At which share of Si replaced by Sn does Si3Ge7 (Imm2) have a volume per atom of 24.40 Å³, within 0.20 Å³? This is determined with PBE calculations in CP2K. Permitted settings for the runs are 0, 33.3, 66.7 and 100 %. Intermediate values are not available.

The search begins at 100 %, with a result of 27.65 Å³. The first run already used a setting at the end of the range, and its value came out too high. That leaves only the settings on one side of it, so the next run uses 33.3 %. It gives 24.39 Å³. The result lies within the tolerance, and no further runs are needed. By interpolation, the setting for exactly 24.40 Å³ is about 33.5 %.